Among 14 crystals that contain tellurium, we look for an effective electron mass of 0.46 mₑ, give or take 0.04 mₑ. The candidates are calculated one after another using PBEsol in the unnamed plane-wave code. Earlier calculations give the band gap of each candidate, listed below.

| candidate | structure | band gap (eV) |
|---|---|---|
| BaLiLaTeO6 | F-43m | 3.31 |
| CaGaInTe4 | I-4 | 0.66 |
| Al6Ag2AsP3Te4 | Fmm2 | 0.53 |
| CdPb3Te2Se2 | R3m | 0.47 |
| GaBiTeO6 | P312 | 2.22 |
| Li2Al3AgTe6 | P31m | 0.36 |
| Mg4TeS3 | Pm | 1.98 |
| Ag2SiTe3 | Cmc2_1 | 0.46 |
| Mg2Cd2Te3S | Cm | 1.10 |
| Zn5CdTe5Se | P3m1 | 0.42 |
| Zn4Cd8Te4Se3S5 | P1 | 0.64 |
| Cs2TeCl6 | Fm-3m | 2.58 |
| Sr2MgTeO6 | Fm-3m | 2.57 |
| SnTeO4 | Pnma | 1.49 |

We let earlier results for crystals that contain tellurium guide the choice. In those, the ones with a larger band gap mostly have a larger effective electron mass.

The search begins with Zn4Cd8Te4Se3S5, which gives 0.09 mₑ. The value falls short, so we look for a larger band gap. Mg4TeS3 has 1.98 eV and gives 0.23 mₑ. That is too low, so the next candidate should have a larger band gap: Cs2TeCl6, with 2.58 eV. It gives 0.62 mₑ. From a straight line through the last two points, the target should sit at a band gap of about 2.33 eV. GaBiTeO6, at 2.22 eV, is the closest one left and gives 0.51 mₑ. This search ends without a hit. The guiding rule, together with the four runs made, suggests a band gap somewhere from 1.98 eV to 2.22 eV, yet every candidate left to try sits outside that range. The nearest value came from GaBiTeO6, at 0.51 mₑ.